### Adjusting strain along [110] under uniaxial stress to reach a target density in CrWN (P4/nmm)

At which strain along [110] under uniaxial stress does CrWN (P4/nmm) have a density of 12.735 g/cm³, to within 0.010 g/cm³? Calculations with PBE in VASP 6.6.1 are used to answer this. We can run the calculations at -1, 0, +1 and +2 %, and at no other settings.

Starting at 0 %, the calculation gives 12.799 g/cm³. The value so far is too high. Because stretching a crystal usually lowers its density, the next run uses +1 %, which gives 12.734 g/cm³. With this result inside the tolerance, no further runs are needed. Between the runs, an interpolation puts exactly 12.735 g/cm³ at about +0.98 %.